Which of 12 crystals of space group P3m1 that contain sulfur has a bulk modulus of 51.8 GPa, within 1.0 GPa? We calculated the bulk modulus with PBE+D3(BJ) in the unnamed code, one candidate at a time.

Earlier calculations give the volume per atom of every candidate. These values are listed below.

| candidate | volume per atom (Å³) |
|---|---|
| WMoSe3S | 19.136 |
| ScInGeS | 24.436 |
| Hf4SeS7 | 22.038 |
| In8Se5S3 | 28.126 |
| Hf2Se3S | 23.616 |
| Ga3InS4 | 22.684 |
| Zr2Se3S | 23.694 |
| Ti2Se3S | 19.906 |
| ReWTeS3 | 18.611 |
| ZrHf2Se5S | 23.891 |
| NbWTe2S2 | 21.211 |
| PtSnSe2S2 | 21.757 |

Earlier results for crystals of space group P3m1 that contain sulfur show that those with a larger volume per atom mostly have a lower bulk modulus. We used this to guide the choice.

The first candidate is ReWTeS3. Its bulk modulus is 62.0 GPa.

The value is too high. The next candidate, NbWTe2S2, has a larger volume per atom of 21.211 Å³ and gives 50.9 GPa.

It is therefore the crystal we were looking for. The search took two runs.